Ba2SrTi3O9 (Cmmm): adjusting pressure to reach a given volume per atom

We looked for the pressure that brings the volume per atom of Ba2SrTi3O9 (Cmmm) to 12.046 Å³ (tolerance 0.050 Å³), calculating with PBEsol in Quantum ESPRESSO. We can carry out calculations at 0, 5, 10 and 20 GPa, and at no other settings.

The first run, at 10 GPa, gives 11.737 Å³. Because pressure lowers the volume per atom, a result that is too low calls for a move towards 0 GPa. That run gives 12.330 Å³. From the last two runs, a linear estimate gives roughly 4.8 GPa. The run at 5 GPa, the closest available, yields 12.015 Å³. That is within the tolerance of the target, so the search stops here.